Which biaxial strain in the (0001) plane brings the mean nearest-neighbour distance of GeTe (R3m) to 2.850 Å? We accept anything within 0.001 Å. To find out, we run PET-OMat-S in UPET. The catch is that runs exist for -0.75, 0, +0.75 and +1.5 % and for nothing in between.

The first run is at +1.5 %. It gives 2.860 Å. Right now we are too high. From physics, stretching a crystal usually moves its atoms apart. So the next run should use +0.75 %. That run gives 2.850 Å. This meets the target 2.850 Å within the tolerance. No more runs are needed.